Target: a strain normal to the plane of 1.5 % (tolerance 0.2 %) for GaP (zinc blende), adjusted through the biaxial strain in the (001) plane. Method: PBEsol, VASP. Within this data set, the setting takes the values -2.4, -1.2, +1.2 and +2.4 % only.

A first run was made at +1.2 %. It gives -1.1 %. Because a crystal that is stretched in a plane usually gets thinner across it and the present value is too low, setting -1.2 % was taken next. It gave 1.1 %.

The last step went in the right direction but not far enough, so the next run was made further on, at -2.4 %. It gives 2.1 %. The target of 1.5 % lies between the results for the neighbouring settings -2.4 % and -1.2 %, but neither is within the tolerance. The closest is -1.2 %, with 1.1 %. Linear interpolation between the two results reaches the target at about -1.7 %.